### Finding the biaxial strain in the (100) plane at which Al2GaInO6 (Cm) reaches a set minimum direct gap

Goal: a minimum direct gap of 2.76 eV for Al2GaInO6 (Cm), within 0.02 eV, by adjusting the biaxial strain in the (100) plane. All runs use PBE+D4 in CP2K 2026.2. The geometries come from a prior relaxation carried out with PBE. Runs are possible at -3, -1.5, 0, +1.5 and +3 %, and at no settings outside this list.

Starting at 0 %, I get 2.58 eV. Too low so far. I need a second point to see the direction, and the run at -3 % gives 2.77 eV.

That is within the tolerance, so the search stops here. If I interpolate between the runs, exactly 2.76 eV corresponds to roughly -2.84 %.